Finding the strain along [001] under uniaxial stress that gives Cs2RbI3 (I4/mmm) a chosen density

Problem: find the strain along [001] under uniaxial stress for which the calculated density of Cs2RbI3 (I4/mmm) lies within 0.007 g/cm³ of 3.749 g/cm³. Method: MACE-MPA-0+D3(BJ), in MACE 0.3.16. Only the following settings are available for runs: -1.5, 0, +1.5 and +3 %.

A first calculation at 0 % yields 3.799 g/cm³. At this stage the value is too high. Physics helps with the next step: stretching a crystal usually lowers its density. We therefore choose +1.5 %, which gives 3.752 g/cm³. This meets the target: at +1.5 % the value is 3.752 g/cm³, after two runs.